**Crystals of two elements: identification of a crystal with a specified electronic permittivity**

Calculations with PBE in VASP were performed for one candidate at a time, to identify which of 13 crystals of two elements has an electronic permittivity of 3.46 within 0.20.

The table below lists the minimum direct gap of each candidate as known from earlier calculations.

| candidate | minimum direct gap (eV) |
|---|---|
| ZrO2 (Pca2_1) | 3.96 |
| LiCl (wurtzite) | 5.93 |
| RbI (CsCl type) | 3.56 |
| PbCl2 (rutile) | 3.23 |
| LuF3 (P-3m1) | 7.68 |
| CdF2 (Pbcn) | 2.95 |
| Y2O3 (Pbcn) | 4.33 |
| CO2 (P6_222) | 6.14 |
| SiC7 (P-43m) | 2.90 |
| Y2O3 (P6/mmm) | 2.20 |
| AlN (rock salt) | 5.40 |
| Si9Sn (I-4) | 1.20 |
| BaO (rock salt) | 2.10 |

Earlier results for crystals of two elements show that those with a larger minimum direct gap mostly have a lower electronic permittivity. This trend guided the choice of candidates.

For LuF3, the first candidate, the calculated electronic permittivity is 2.36. The result is too low. The next candidate, CO2, has a smaller minimum direct gap (6.14 eV) and gives 3.34. With this result within the tolerance, the search is complete. It required two runs.